# Tuning the volume per atom of TaMoSe2S2 (P3m1) through the biaxial strain in the (0001) plane

For TaMoSe2S2 (P3m1), we search for the biaxial strain in the (0001) plane that gives a volume per atom of 20.320 Å³, within 0.080 Å³, using PBE+D3(BJ) as implemented in VASP 6.6.1. We compute this quantity only at -1.5, 0, +1.5 and +3 %.

We start at +1.5 % and obtain 19.784 Å³. The value so far is too low. Since stretching a crystal usually gives it more volume, the next run uses +3 %, which gives 20.288 Å³. With this value inside the tolerance around the target of 20.320 Å³, the search concludes.